Finding the share of As replaced by Sb that gives AlIn4As2P3 (Cm) a chosen density

At which share of As replaced by Sb does the density of AlIn4As2P3 (Cm) equal 4.99 g/cm³, within 0.01 g/cm³? Calculations with LDA in VASP settle it. Settings are fixed in advance. They are 0, 25, 50, 75 and 100 %, and runs are possible at these only.

The opening run uses 25 %. It yields 4.90 g/cm³.

The value is too low. With only one run, the right direction is unclear. The second run, at 75 %, gives 4.99 g/cm³.

This lies within the tolerance. The search took two runs.